### Setting the biaxial strain in the (001) plane to obtain a given band gap for Mg2TeSe (I-42d)

Using PBE0-1/3+SOC in the unnamed plane-wave code, we determine the biaxial strain in the (001) plane at which Mg2TeSe (I-42d) attains a band gap of 4.322 eV, to within 0.010 eV. The calculations start from structures relaxed with r2SCAN. We compute this quantity only at -2.4, -1.2, 0, +1.2 and +2.4 %.

The first run, at 0 %, gives 4.202 eV. A second run at +1.2 % gives 4.141 eV. It is needed because the first value is too low and one run does not show which way to move. Drawing a straight line through the two latest results places the target at about -2.4 %. At the nearest setting, -2.4 %, we find 4.316 eV. The run at -2.4 % gives 4.316 eV and meets the target of 4.322 eV, after three runs in total.